**Finding the thickness of a film with (11-20) faces that gives GaAlAs2 (R3m) a chosen ionisation energy**

For GaAlAs2 (R3m), the question is which thickness of a film with (11-20) faces brings the ionisation energy to 5.037 eV within 0.005 eV. Calculations with PBE in SIESTA 5.4.2 were used to find out. Prior to the calculations reported here, each structure was relaxed with PBEsol. The calculations were limited to the settings 4, 8, 12 and 16 Å. Any answer therefore refers to one of these values rather than to a point in between.

I started at 4 Å, which gives 5.328 eV. The first run used the setting at one end of the available range, and the value it gave was too high. This meant that only the settings on one side of it were left to try, so the next run used 8 Å, which gave 5.099 eV. Since the last step did not go far enough, the next run was at 12 Å, further on. The result is 5.050 eV. The value moved towards the target without reaching it, so 16 Å was tried next and gives 5.037 eV. As this falls within the tolerance, no further runs were needed.

A summary of each run, in the sequence in which they were made, is given in the table below.

```json
[
  {"thickness (Å)": 4, "ionisation energy (eV)": 5.328},
  {"thickness (Å)": 8, "ionisation energy (eV)": 5.099},
  {"thickness (Å)": 12, "ionisation energy (eV)": 5.050},
  {"thickness (Å)": 16, "ionisation energy (eV)": 5.037}
]
```